### Determination of the strain along [001] under uniaxial stress at which HfSnO4 (Cmmm) attains a given mean nearest-neighbour distance

The mean nearest-neighbour distance of HfSnO4 (Cmmm) is to be brought to 2.089 Å, with a tolerance of 0.001 Å, by varying the strain along [001] under uniaxial stress. All values are obtained from PBE calculations in VASP. Calculations can be carried out at the following settings only: -1, -0.5, 0, +0.5 and +1 %.

The search is begun at 0 %, where 2.093 Å is found. It is known that stretching a crystal usually moves its atoms apart. With the current value too high, the setting is therefore moved to -1 %, and 2.085 Å is obtained.

A straight-line estimate from the last two runs gives approximately -0.50 %. The nearest possible setting, -0.5 %, is taken, and a value of 2.089 Å results. The target of 2.089 Å is thus met within the tolerance, and the search is complete after three runs.